Task: find the pressure at which the mean nearest-neighbour distance of AlBN2 (P3m1) reached 1.6514 Å, within 0.0020 Å. Calculations were run with PBE in VASP 6.6.1. The runs were limited to 0, 5, 10 and 20 GPa. No other settings were possible.

First run at 0 GPa: 1.6650 Å.
The value so far was too high. Since pressure usually brings the atoms closer together, the next run used 5 GPa, on the side this pointed to, and gave 1.6562 Å.
The last two results, joined by a straight line, put the target near 7.7 GPa. The next run was at 10 GPa, the closest available, and gave 1.6480 Å.
The search stopped without success. Runs at the neighbouring settings 5 GPa and 10 GPa fell on either side of the target, 1.6514 Å, both outside the tolerance. 10 GPa was the closer, with 1.6480 Å. By linear interpolation the target corresponded to about 7.9 GPa.